### Tuning the volume per atom of Al2B3N5 (R3m) by strain along [0001] under uniaxial stress

Aim: the strain along [0001] under uniaxial stress that brings the volume per atom of Al2B3N5 (R3m) to 7.851 Å³, within 0.010 Å³. Method: PBEsol in VASP. The set of settings I can compute is fixed to -1.5, 0, +1.5 and +3 %, and no other setting can be checked.

The first run, at 0 %, gives 7.672 Å³.

The last run left the value too low. Given that stretching a crystal usually gives it more volume, the next setting should be +3 %. With it I get 7.844 Å³. With this the target is met, and I close the search after two runs.